At what share of Ga replaced by In does Ga3As2P (Imm2) have a formation energy of -0.32 eV/atom, within 0.01 eV/atom? PBE runs in the unnamed plane-wave code are used to find out. The available settings are 0, 33.3, 66.7 and 100 %, and nothing in between can be run.

The first run, at 100 %, gives -0.24 eV/atom. Already at an end of the range, the first run gave a value that is too high. That leaves settings on one side only. Next is 66.7 %, which gives -0.26 eV/atom.

The change helped but did not suffice. At 33.3 %, further along, the value is -0.32 eV/atom. Close enough to -0.32 eV/atom. The search stops after three runs.